## Searching single layers for a chosen electron affinity

This entry searches 15 single layers for an electron affinity of 2.467 eV. A deviation of 0.100 eV is accepted. Each candidate is calculated in turn with PBEsol in GPAW. Relaxation of the structures was done separately, with PBE+D3(BJ). The following table shows the band gap for each candidate. The values come from earlier calculations.

```
candidate	band gap (eV)
SnO	3.0
PtSnS4	1.2
ZrP2H2O6	4.0
LiHf2CuSe5	0.3
HfS2	1.1
WMoSe2S2	1.7
Sc2CdSe4	1.2
Zr2HfSe6	0.3
Hf3Se2S4	0.8
BiSbTeSe2	0.9
In2Te5	1.0
ScBiS3	2.0
BiSbTe3	0.8
InTe	1.6
ScInS3	0.7
```

This search draws on earlier results for single layers. In those, the electron affinity was mostly smaller when the band gap was larger. The next candidate is chosen accordingly. Candidate one is LiHf2CuSe5. The calculated value is 4.276 eV. The value is too high. The search moves to a larger band gap. For ScBiS3, with 2.0 eV, the result is 4.476 eV. The result for ScBiS3 moved away from the target. This runs against the rule of thumb. So the band gap is not all that counts. The search goes on. To bring the value down I need a larger band gap, so I calculate ZrP2H2O6 (4.0 eV) and find 2.368 eV. The crystal matches the target within the tolerance. No further candidates are needed.